# Dependence of the minimum direct gap of Si5GeC4 (I-4) on biaxial strain in the (001) plane

This section determines, by vdW-DF-cx calculations in Quantum ESPRESSO 7.5, the biaxial strain in the (001) plane for which the minimum direct gap of Si5GeC4 (I-4) is 1.10 eV, within 0.01 eV. The structures used here had been relaxed previously with a separate method, PBE. The setting can take only the values -1, -0.5, 0, +0.5 and +1 %, and no others are available for calculation.

The initial run is made at 0 % and gives 1.03 eV. With the value too low and the trend unknown, the next run is placed at +1 %, giving 1.16 eV.

Drawing a straight line through the two latest results gives about +0.54 % for the target. The run is made at +0.5 %, the nearest available setting, and yields 1.10 eV. This satisfies the tolerance. In total the search comprised three runs.